Our target is a change in volume per atom of -0.27 %, with a tolerance of 0.05 %. The candidates are 12 tungsten-doped crystals that contain nitrogen. We compute their changes in volume per atom one by one with PBEsol in the unnamed code. We already know the distance to the site's neighbours for every candidate from earlier calculations. They are collected in the following table.

```
candidate   crystal structure                     defect  mean distance to neighbours (Å)
TaMoN2                    P-6  W-doped, cell of 36 atoms                             2.11
Ti3Nb2CN4                  Cm  W-doped, cell of 30 atoms                             2.16
TaNbN2                     Cm  W-doped, cell of 32 atoms                             2.19
ZrHfTi2N4                Pmmm  W-doped, cell of 32 atoms                             2.17
Ti2AlN               P6_3/mmc  W-doped, cell of 32 atoms                             2.11
TiMoN2                   C2/m  W-doped, cell of 32 atoms                             2.12
Ta2NbN3                    P3  W-doped, cell of 36 atoms                             2.00
ZrN                 rock salt  W-doped, cell of 32 atoms                             2.25
Nb2N                    P-31m  W-doped, cell of 27 atoms                             2.11
HfMoN2                  P-6m2  W-doped, cell of 36 atoms                             2.13
Hf2Ta3NbN6              P-6m2  W-doped, cell of 48 atoms                             2.15
Hf2InN               P6_3/mmc  W-doped, cell of 32 atoms                             2.21
```

Earlier results for tungsten-doped crystals that contain nitrogen show a trend. Those with a larger distance to the site's neighbours mostly have a smaller change in volume per atom. We use this to guide the choice.

We start with W-doped ZrHfTi2N4. The calculation gives -1.37 %. The result falls short of the target. The next candidate should have a smaller distance to the site's neighbours. We take W-doped Ta2NbN3, whose distance to the site's neighbours is 2.00 Å, and obtain -0.26 %. The result agrees with the target -0.27 % within the tolerance. The search ends with this crystal after two runs.